The mean nearest-neighbour distance of crystals that contain titanium and the search for a target value

The question is which of 10 crystals that contain titanium reaches a mean nearest-neighbour distance of 2.08 Å, with a tolerance of 0.02 Å. TM calculations in VASP 6.6.1 test one candidate at a time.

The known mean atomic masses of the candidates are listed below.

| candidate | mean atomic mass (u) |
|---|---|
| BaTiS3 (cubic perovskite) | 56.3 |
| TiGeO3 (cubic perovskite) | 33.7 |
| TiRh (P4/mmm) | 75.4 |
| TiCu (P4/nmm) | 55.7 |
| BaTiO3 (cubic perovskite) | 46.6 |
| TiAl2Pt (P4/mmm) | 74.2 |
| TiSiGe (F222) | 49.5 |
| BaTiSe3 (cubic perovskite) | 84.4 |
| TiPtSi (Pnma) | 90.3 |
| TiNi (Pmma) | 53.3 |

Among crystals that contain titanium, a higher mean atomic mass mostly goes with a larger mean nearest-neighbour distance, according to earlier results. The choice of candidate follows this.

1. First up is TiPtSi, with a result of 2.47 Å.
2. Since the value is too high, BaTiS3 follows, with its lower mean atomic mass of 56.3 u. The result is 2.60 Å.
3. The result for BaTiS3 moved away from the target, against the rule of thumb, so mean atomic mass is not all that counts. The search goes on. Since the value is too high, TiGeO3 follows, with its lower mean atomic mass of 33.7 u. The result is 2.09 Å.

Its result matches the target of 2.08 Å within the tolerance, and the search stops after three runs.